Biaxial strain in the (0001) plane needed for a chosen maximum zone-centre phonon frequency without LO shift in AlAgSeS (R3m)

At which biaxial strain in the (0001) plane does the maximum zone-centre phonon frequency without LO shift of AlAgSeS (R3m) reach 563 cm⁻¹, within 2 cm⁻¹? We answer this with r2SCAN+D3(BJ) calculations in the unnamed code. We can only run the calculations at -3, -1.5, 0, +1.5 and +3 %.

At 0 %, the first run gives 556 cm⁻¹. That is too low. We need a second point to see the trend and choose +3 %. The result is 526 cm⁻¹. That moved away from the target. The next run is on the other side, at −1.5 %. It gives 564 cm⁻¹. The value is close enough. The search ends after three runs.